Finding the biaxial strain in the (001) plane at which SiGe3Sn2 (Imm2) reaches the wanted strain normal to the plane

The question was what biaxial strain in the (001) plane brings the strain normal to the plane of SiGe3Sn2 (Imm2) to 0.952 %, give or take 0.100 %. I searched for the answer with GFN1-xTB in tblite 0.8.0. Any run I do has to be at one of -1, -0.5, +0.5 and +1 %, as no other settings are possible.

I began with +0.5 %, which gave -0.595 %.

The value so far was too low. Since a crystal that is stretched in a plane usually gets thinner across it, I knew which side to go to, and the next run at -0.5 % gave 0.584 %.

A straight line through the last two runs reaches the target at about -0.81 %. The nearest setting I could use was -1 %, and it gave 1.170 %.

I could not find a setting within the tolerance. The target, 0.952 %, lies between what I got for -1 % and for -0.5 %, which are next to each other in the list. -1 % is closer, with 1.170 %, and linear interpolation suggests the target would be reached near -0.81 %.